### Locating a wanted ionisation energy among films with (001) faces

One candidate at a time, PBE calculations in Quantum ESPRESSO give the ionisation energy of 8 films with (001) faces, with the aim of reaching 5.96 eV within 0.08 eV. Structural relaxation had been done earlier, with PBEsol.

Values of the band gap for all candidates come from earlier calculations and are shown here.

```
candidate     crystal structure                     film  band gap (eV)
Ge(001)                 diamond          7.1 Å, H-capped            1.5
LiAlO2(001)            P4_12_12                    7.8 Å            3.8
Sr4H7Cl(001)                  –  14 Å, Cl at the surface            3.3
SiGeO4(001)              P2_1/c                    7.0 Å            3.0
TaAlO4(001)                C2/m                   12.3 Å            3.9
LiCl(001)             rock salt                   15.4 Å            5.9
PbS(001)              rock salt                    8.9 Å            0.9
InI(001)                      –  12 Å, In at the surface            1.5
```

Earlier results for films with (001) faces show that those with a larger band gap mostly have a higher ionisation energy. This guides the choice of the next candidate. Sr4H7Cl(001) is calculated first. Its ionisation energy is 5.60 eV. This is below the target, and TaAlO4(001) is chosen next for its larger band gap of 3.9 eV. It yields 6.83 eV. The last two results, joined by a straight line, point to a band gap of about 3.5 eV. Running LiAlO2(001) (3.8 eV), the nearest remaining, gives 6.28 eV. The search stops without a match. Based on the values obtained so far, a suitable crystal would need a band gap from 3.3 eV to 3.8 eV, and no remaining candidate has one in that range. Of the crystals computed, LiAlO2(001) came nearest, with 6.28 eV.